Control of lattice parameter b in Al2Ga3P5 (Cm) by share of P replaced by As

The aim is to find the share of P replaced by As that brings the lattice parameter b of Al2Ga3P5 (Cm) to 3.942 Å with a tolerance of 0.008 Å. Calculations are carried out at the PET-OMAD-S level in UPET 0.3.1. Runs are available exclusively at 0, 40, 60, 80 and 100 %, and no intermediate settings were examined.

At 80 %, the first run returns 3.977 Å.

As the result lies above the target and the direction of change is not yet known, a second calculation is carried out at 60 %. It gives 3.945 Å.

Agreement with 3.942 Å is thus achieved within the tolerance, concluding the search after two runs.